## Matching a wanted effective hole mass within crystals of three elements

The aim here is to find, among 10 crystals of three elements, one with an effective hole mass of 2.07 mₑ to within 0.05 mₑ. Each candidate gets its own GLLB-SC calculation in GPAW 26.7.0, one after the other. The crystal structures were relaxed beforehand with PBEsol.

The table below collects the band gap of each candidate, taken from earlier calculations.

\begin{tabular}{lr}
\hline
candidate & band gap (eV) \\
\hline
Sr2PBr (R-3m) & 3.31 \\
PbTiO3 (Amm2) & 3.28 \\
SiGe3O8 (Immm) & 4.34 \\
Zn4SeS3 (Pm) & 3.21 \\
Zr3SnC4 (P-43m) & 1.21 \\
BaCa2As2 (Cmc2\_1) & 1.85 \\
Zn3Te2Se (I-4m2) & 1.89 \\
GaAl3N4 (C2/m) & 4.40 \\
HfSiO4 (Cmmm) & 4.54 \\
ZnSnP2 (I-42d) & 1.67 \\
\hline
\end{tabular}

Previous calculations on crystals of three elements show a pattern: where the band gap is larger, the effective hole mass is mostly larger as well. This steers our choice.

We began with SiGe3O8, whose effective hole mass comes out at 1.43 mₑ.

The value is too low, so we went for HfSiO4, which has a larger band gap of 4.54 eV. It gives 2.04 mₑ.

This is the one we were looking for, found after two runs.